### The mean nearest-neighbour distance of CdIr4 (R-3m) as a function of biaxial strain in the (0001) plane, with a search for a target value

I look for the biaxial strain in the (0001) plane at which the mean nearest-neighbour distance of CdIr4 (R-3m) comes to 2.7086 Å, within 0.0008 Å, using r2SCAN in VASP. I could only run the calculations at -1.5, -0.75, 0, +0.75 and +1.5 %.

My first run is at -0.75 % and yields 2.7070 Å. The last result was too low. Since stretching a crystal usually moves its atoms apart, the target lies toward 0 %, and that run gave 2.7108 Å. The closest result I obtained is 2.7070 Å, for -0.75 %. It is not within the tolerance of the target. The neighbouring settings -0.75 % and 0 % bracket 2.7086 Å, and a straight line between their results crosses it at about -0.43 %.